**Locating the thickness of a film with (11-20) faces at which Zn2SeS (P3m1) reaches a target minimum direct gap**

Target: a minimum direct gap of 2.901 eV for Zn2SeS (P3m1), within 0.020 eV. Variable: thickness of a film with (11-20) faces. Method: BLYP+D3 in SIESTA. Structures: relaxed with LDA prior to these calculations. Runs are available only at 3.8, 5.8, 7.7 and 9.6 Å.

At 9.6 Å the result is 2.690 eV. The first run used the setting at one end of the range, and its value came out too low. That leaves only the settings on one side, so 5.8 Å is tried next. It gives 2.900 eV. The target is 2.901 eV, and this result is within tolerance. The search ends after two runs.